The task: find the strain along [100] under uniaxial stress that gives Ga3Co (P4_2/mnm) a volume per atom of 15.88 Å³, within 0.01 Å³. We use PBE in GPAW. Only the settings -2, -1, 0, +1 and +2 % are available for a run, and the search stays within them.

The search begins at 0 %, which gives 15.96 Å³.

So far the value is too high. We know that stretching a crystal usually gives it more volume. This points to -1 % as the next setting, and it yields 15.89 Å³. That is close enough to the target of 15.88 Å³, and the search ends here.